**Screening of crystals of space group P-4m2 that contain antimony for a target density**

The task is to find which of 11 crystals of space group P-4m2 that contain antimony has a density of 4.4 g/cm³, within 0.1 g/cm³. Single-candidate runs with PBE in VASP 6.6.1 are used. For all candidates the mean atomic mass is available in advance, as listed below.

```
candidate,mean atomic mass (u)
AlGaInSb3,96
TiAlSb2,80
Al4BiSb3,85
Al6BiSb5,82
La2ZnAgSb4,117
Ga4Sb3As,90
LiLa2NiSb4,104
In4Sb3As,112
Al4Sb3As,69
In4BiSb3,129
B2SbAs,55
```

Earlier results for crystals of space group P-4m2 that contain antimony show that those with a higher mean atomic mass mostly have a higher density. This guides the choice of candidates.

The search begins with Al4Sb3As, for which the calculated density is 4.0 g/cm³. Since the result falls short of the target, the search turns to TiAlSb2, whose mean atomic mass is higher, at 80 u. Its result is 4.2 g/cm³. The straight line through the two latest results reaches the target near a mean atomic mass of 91 u. The nearest candidate left is Ga4Sb3As, at 90 u, which gives 5.2 g/cm³. A straight line through the last two results puts the target at a mean atomic mass of about 82 u. Of the remaining candidates, Al6BiSb5 comes nearest (82 u). It gives 4.4 g/cm³. With a deviation from 4.4 g/cm³ inside the tolerance, this crystal is the one sought.